## Matching a set ionisation energy among films with (010) faces

Among 12 films with (010) faces, the search looks for an ionisation energy of 4.564 eV, within 0.100 eV. Each candidate is calculated in turn with PBEsol in GPAW.

The mean nearest-neighbour distance of each candidate, known from earlier calculations:

| candidate | crystal structure | film | mean nearest-neighbour distance (Å) |
|---|---|---|---|
| CsBaI3(010) | Pnma | 5.2 Å | 3.399 |
| Zn2SeS(010) | Cm | 7.8 Å | 2.306 |
| ZnCdSe2(010) | Cm | 10.3 Å | 2.460 |
| BaSnS2(010) | P2_1/c | 18.1 Å | 2.687 |
| Zn5HgTe6(010) | Cm | 13.0 Å | 2.610 |
| YTaO4(010) | P2/c | 10.8 Å | 1.958 |
| Mg2SeS(010) | Pmmn | 10.6 Å | 2.597 |
| AlIn2Sb2P(010) | Imm2 | 11.0 Å | 2.611 |
| Na2CuF4(010) | P2_1/c | 4.6 Å | 2.001 |
| Ge2SnSe3(010) | Cm | 6.0 Å | 2.528 |
| BaSeS(010) | Cc | 7.2 Å | 2.557 |
| AlIn3As2P2(010) | Cm | 8.3 Å | 2.469 |

Guide for films with (010) faces, from earlier results: a larger mean nearest-neighbour distance mostly comes with a lower ionisation energy.

The first candidate is Zn5HgTe6(010). Its ionisation energy comes out at 5.078 eV. Above the target. A larger mean nearest-neighbour distance is tried with BaSnS2(010) (2.687 Å), which gives 3.726 eV. Too low, so next is AlIn2Sb2P(010), with its smaller mean nearest-neighbour distance (2.611 Å). It comes out at 4.531 eV. This is the crystal the search was for, and no further candidate is checked.